## Selecting from crystals that contain sodium by longitudinal speed of sound

The search covers 11 crystals that contain sodium, with a longitudinal speed of sound of 2.87 km/s, within 0.08 km/s, as the aim. One candidate at a time is calculated with PBEsol in GPAW. The following table gives, for each candidate, the volume per atom obtained in earlier calculations.

```
candidate           volume per atom (Å³)
NaSn2AsBr2 (P-6m2)                 27.55
Na3LiH4 (Pm-3m)                    12.39
Na3AsS4 (I-43m)                    21.31
NaAs (P2_12_12_1)                  23.98
BaNaVF6 (P312)                     16.38
KNa2Bi (Heusler)                   30.04
CsNaGeH6 (F-43m)                   15.24
NaGaS2 (I-42d)                     22.77
NaCuS (P4/nmm)                     16.39
KNaI2 (R-3m)                       37.52
BaNa2S2 (P-3m1)                    26.50
```

Since earlier results for crystals that contain sodium mostly pair a larger volume per atom with a lower longitudinal speed of sound, the search is steered accordingly. For BaNa2S2, the first candidate, the longitudinal speed of sound comes out as 4.60 km/s. Since the result lies above the target, the next candidate should have a larger volume per atom. The choice is KNaI2 (37.52 Å³), giving 2.65 km/s. This result is too low, so a crystal with a smaller volume per atom is taken next: KNa2Bi, with a volume per atom of 30.04 Å³. It gives 2.90 km/s. With this value inside the tolerance, the search is complete after three runs.